For WMoS4 (P-6m2), the biaxial strain in the (0001) plane is varied until the minimum direct gap equals 1.650 eV within 0.030 eV. All runs use PBEsol+SOC in GPAW. A separate PBE+D3(BJ) relaxation preceded these calculations. Runs are restricted to the settings -2.4, -1.2, 0, +1.2 and +2.4 %.

First, 0 % is tried, giving 1.341 eV.

This lies below the target. For a second point, the run at +2.4 % gives 1.070 eV.

A straight line through the two latest results meets the target at about −2.7 %. The setting −2.4 % is taken as nearest and gives 1.642 eV.

This is close enough to the target. The search was completed in three runs.

The runs are collected in the following table, in the order in which they were carried out.

```
strain (%),minimum direct gap (eV)
0,1.341
2.4,1.070
-2.4,1.642
```